We have 13 crystals of 5 elements and want the one whose effective hole mass is 1.58 mₑ, give or take 0.08 mₑ. Each candidate is calculated separately with LDA in the unnamed plane-wave code. From earlier calculations we already know the band gap of each candidate:

| candidate | band gap (eV) |
|---|---|
| ScAlGaInO6 (Cm) | 2.6 |
| Mg2CdHg2Te3S2 (Cm) | 0.3 |
| LaHfAlPbO6 (F-43m) | 3.1 |
| Cs2TiI4BrCl (Cm) | 0.5 |
| YNbSiGeO8 (I-4m2) | 3.0 |
| YNbSiGeS8 (I-4m2) | 0.5 |
| LaAlSnPbO6 (F-43m) | 3.3 |
| SrCaHf4Sn2O12 (I4/mmm) | 2.8 |
| Na2Li2Ta3NbO12 (R3) | 3.3 |
| ScAlGaInO6 (R3) | 3.3 |
| CsLiTaNbO6 (R3m) | 2.5 |
| Cs2Pb2I2BrCl3 (Pmmm) | 1.1 |
| YScAl3GaN6 (C2) | 1.6 |

For crystals of 5 elements, previous results suggest that the band gap and the effective hole mass tend to rise together. So a candidate with a larger band gap is likely to have a larger effective hole mass as well.

Starting with YNbSiGeO8, the result is 2.83 mₑ.

We are above the target, so I chose YScAl3GaN6, which has a smaller band gap (1.6 eV). The calculation gives 0.53 mₑ.

Fitting a straight line to the last two results gives a band gap of about 2.2 eV. The remaining candidate closest to that is CsLiTaNbO6 (2.5 eV), and it comes out at 1.62 mₑ.

So this crystal is the one, found after three runs.